We ask which of 10 crystals of space group I-4 has a formation energy of -0.24 eV/atom, within 0.05 eV/atom, and calculate the formation energy one candidate at a time with PBEsol in VASP.

For every candidate, we know the mean atomic mass in advance, as the table shows.

```
candidate    mean atomic mass (u)
CuAgHgSiS4                     66
Zr2HfGeO8                      47
ZnCdSn2Sb4                    113
InTlAg2S4                      83
CuAgHgSiSe4                    89
BaSrCaReS6                     64
CuAgHgSiTe4                   114
Hg2GeSnAs4                    112
GaAuSnS4                       73
AlInCu2Se4                     73
```

Earlier results for crystals of space group I-4 show that those with a higher mean atomic mass mostly have a higher formation energy. This guides the choice of candidates.

For GaAuSnS4, the first candidate, we obtain a formation energy of -0.38 eV/atom. The value falls short, so we move to InTlAg2S4, with a higher mean atomic mass of 83 u. It returns -0.29 eV/atom. That matches the target of -0.24 eV/atom, and the search stops after two runs.